A target Fermi velocity among crystals with the half-Heusler structure

This part of the data set looks for a crystal among 8 crystals with the half-Heusler structure whose Fermi velocity is 2.26 ×10⁵ m/s, to within 0.20 ×10⁵ m/s. Candidates are calculated one after the other with PBEsol in CP2K 2026.2. For each candidate, the volume per atom is already available from earlier calculations and is collected in the table that follows.

```
candidate  volume per atom (Å³)
PtMoSi                   17.030
HfRuSi                   17.948
MnNiSb                   16.919
MnPdSb                   19.760
InAuSn                   24.502
TiCoSi                   14.022
MnPtSb                   19.872
MgPdSb                   21.342
```

In earlier results for crystals with the half-Heusler structure, a higher Fermi velocity mostly appears together with a larger volume per atom, and the search used this relation to decide which candidates to calculate.

The search begins with InAuSn, and the calculation gives 10.62 ×10⁵ m/s. To bring the value down, the search turns to MnNiSb, which has a smaller volume per atom of 16.919 Å³. Its result is 7.94 ×10⁵ m/s. Since the value lies above the target, the search moves to a smaller volume per atom and takes TiCoSi (14.022 Å³), which yields 1.52 ×10⁵ m/s. The search ended after three runs without a match. Taken together, the results so far and the rule that guided the search point to a crystal with a volume per atom between 14.022 Å³ and 16.919 Å³, but none of the untried candidates falls in that range. The closest result was that of TiCoSi, at 1.52 ×10⁵ m/s.